# Matching a required shear modulus within a set of crystals of space group Pm-3m

We are looking for a shear modulus of 20.8 GPa, within 3.0 GPa, among 9 crystals of space group Pm-3m. The shear modulus is calculated for one crystal at a time, with PET-OMAD-S in UPET.

From earlier calculations we already know the mean nearest-neighbour distance of every candidate:

| candidate | mean nearest-neighbour distance (Å) |
|---|---|
| Ti3AlN4 | 2.09 |
| Zr4PN3 | 2.38 |
| K3LiI4 | 3.41 |
| Sc4As3P | 2.69 |
| NiPt3Si8 | 2.39 |
| Sr3CaSe4 | 3.06 |
| As | 2.69 |
| Zn3CdO4 | 2.20 |
| Pb4TeSe3 | 3.10 |

This trend holds for crystals of space group Pm-3m in earlier results: a larger mean nearest-neighbour distance mostly comes with a lower shear modulus. It helps us decide which candidate to try.

First up is Zr4PN3, with a result of 104.5 GPa. Too high a result points to a larger mean nearest-neighbour distance, and Sr3CaSe4, at 3.06 Å, is calculated next, yielding 28.6 GPa. Drawing a straight line through the last two points, we expect the target near a mean nearest-neighbour distance of 3.13 Å. The closest candidate left is Pb4TeSe3, at 3.10 Å. Its result is 21.2 GPa. So this crystal is the one we were looking for.